Choosing the strain along [001] under uniaxial stress for ZnCdTe2 (P-4m2) to reach a set volume per atom

The target is a volume per atom of 31.639 Å³ for ZnCdTe2 (P-4m2), to within 0.010 Å³. Runs with PET-MAD-S 1.6 in UPET at different values of the strain along [001] under uniaxial stress are used to locate it. We were able to run the calculations at -1.6, -0.8, 0, +0.8 and +1.6 %, and at no other settings.

We begin at +0.8 %, which yields 31.761 Å³. With the value too high, the choice of the next setting follows from the fact that stretching a crystal usually gives it more volume. Accordingly, -0.8 % is tried next, and it yields 31.641 Å³. The run at -0.8 % gives 31.641 Å³, which meets the target of 31.639 Å³. In total, two runs were needed.